The task is to find the biaxial strain in the (0001) plane that gives Mn4S3O3 (R32) a volume per atom of 12.96 Å³ within 0.04 Å³. Each run is a PBE calculation in GPAW 26.7.0. Calculations can only be done at -1.5, 0, +1.5 and +3 %.

The first run, at 0 %, gives 13.21 Å³.

So far the value is too high. The next setting follows from the fact that stretching a crystal usually gives it more volume, which points to -1.5 %. Its result is 12.95 Å³. With this result inside the tolerance, the search is complete after two runs.